The task is to find, among 12 crystals of two elements, a crystal whose quasiparticle mass enhancement is 1.123 to within 0.020. Each candidate is calculated separately using w2dynamics 1.1.5 on the bands of Quantum ESPRESSO 7.5 with PBEsol+DMFT. For the structures I used geometries previously relaxed with r2SCAN. The calculations assume a paramagnet at 600 K.

Here are the known values of the maximum lasting d-shell moment for the candidates, taken from earlier calculations.

| candidate | structure | max. lasting moment of a d shell (μB) |
|---|---|---|
| VS2 | rutile | 0.456 |
| Nb4N3 | I4/mmm | 0.088 |
| InPd5 | R32 | 0.040 |
| NbAu2 | P6/mmm | 0.082 |
| Co2B | antifluorite | 0.364 |
| Ni3Sn | Cu3Au type | 0.092 |
| Ti2N | I4_1/amd | 0.101 |
| TaMo | Cmmm | 0.053 |
| TiSe | WC type | 0.070 |
| Pt3Ru | P4/mmm | 0.268 |
| Co2C | Pnnm | 0.211 |
| CrP2 | C2/m | 0.100 |

Earlier results for crystals of two elements show that those with a larger maximum lasting d-shell moment mostly have a larger quasiparticle mass enhancement, and I used this to guide my choice. Starting with Co2C, I get 1.511 for the quasiparticle mass enhancement. Above target, so the next candidate is InPd5, with a smaller maximum lasting d-shell moment of 0.040 μB. It gives 1.090. From a linear estimate over the last two runs, the maximum lasting d-shell moment should be about 0.053 μB. The closest remaining candidate is TaMo at 0.053 μB, which gives 1.046. For TaMo the value moved the wrong way, contrary to what the rule of thumb suggests. So the maximum lasting d-shell moment does not decide everything, and I carry on. Since the result is too low, I moved to Ti2N, whose maximum lasting d-shell moment is larger at 0.101 μB. The result is 1.203. A straight line through the last two results puts the target at a maximum lasting d-shell moment of about 0.077 μB. Of the remaining candidates, NbAu2 comes nearest (0.082 μB), and it gives 1.116. This crystal meets the target of 1.123, and I stopped the search here.